Mean nearest-neighbour distance of BiSbSeO2 (Cmmm) as a function of biaxial strain in the (001) plane

Problem: find the biaxial strain in the (001) plane for which the mean nearest-neighbour distance of BiSbSeO2 (Cmmm) equals 2.4319 Å within a tolerance of 0.0010 Å. Calculations use MS1 in VASP. Consider only -2.25, -1.5, -0.75 and 0 %, since runs at any other setting are not possible here.

A first calculation at 0 % gives 2.4433 Å. The value so far is too high. Since stretching a crystal usually moves its atoms apart, the next setting is -1.5 %. It gives 2.4325 Å. This meets the target of 2.4319 Å within the tolerance. The search ends after two runs.